# How strain along [100] under uniaxial stress controls the mean nearest-neighbour distance of GaIn7 (Cmmm)

Goal of this search: a mean nearest-neighbour distance of 3.246 Å for GaIn7 (Cmmm), with a tolerance of 0.003 Å. The setting varied is strain along [100] under uniaxial stress. Calculations use PET-OMat-S in UPET 0.3.1. Only a limited set of settings is available. It consists of -0.75, 0, +0.75 and +1.5 %.

The first run, at 0 %, gives 3.264 Å. Here the result is too high. It is known that stretching a crystal usually moves its atoms apart. Following this, we try −0.75 %. It yields 3.247 Å. Close enough. The target of 3.246 Å is reached, and the search ends after two runs.